Biaxial strain in the (0001) plane as a control on the volume per atom of GaIn3Sb4 (P3m1)

Calculations with PET-MAD-S 1.6 in UPET are used to determine the biaxial strain in the (0001) plane at which GaIn3Sb4 (P3m1) has a volume per atom of 35.8 Å³, to within 0.1 Å³. Calculations are available only at the following settings: 0, +1.5, +3 and +4.5 %.

At +1.5 %, the initial run returns 34.2 Å³. The current value is too low, and the physics offers a clear guide here: stretching a crystal usually gives it more volume. Following this, the search turns to +3 %, where the value is 35.0 Å³. A straight line through the last two runs reaches the target at about +4.5 %. The nearest available setting is +4.5 %, which gives 35.8 Å³. That result is close enough to the target, so no further runs are needed. In total the search took three runs.